Which of 11 crystals that contain germanium has a band gap of 4.280 eV, within 0.200 eV? To answer this, candidates are calculated one after another with PBE in ABINIT 10.8.3. Before these calculations, the structures were relaxed with a different method, PBEsol.

Below, the table lists the mean atomic mass of each candidate, which is already known.

| candidate | structure | mean atomic mass (u) |
|---|---|---|
| Si3GeSn2 | P3m1 | 65.72 |
| Si2GeC | Pm | 35.20 |
| Li8GeO6 | R-3 | 14.94 |
| TiGeO4 | P6_3mc | 30.75 |
| SiGe | zinc blende | 50.36 |
| BaAg2GeS4 | I-42m | 69.24 |
| Y3Ge2F | P-4m2 | 71.83 |
| Ge7Pb | P3m1 | 89.45 |
| HfGeO4 | Cmmm | 52.52 |
| GaGeSn2 | Cm | 94.94 |
| HfGe5N8 | R-3m | 46.69 |

For crystals that contain germanium, earlier results show that a higher mean atomic mass mostly goes with a smaller band gap, and the choice of candidates followed this trend.

The first candidate is Si3GeSn2, and its band gap comes out as 0.000 eV. This is too low, so a crystal with a lower mean atomic mass is next: Li8GeO6, whose mean atomic mass is 14.94 u. It gives 4.300 eV. The result matches the target of 4.280 eV within the tolerance, so this crystal is the one sought.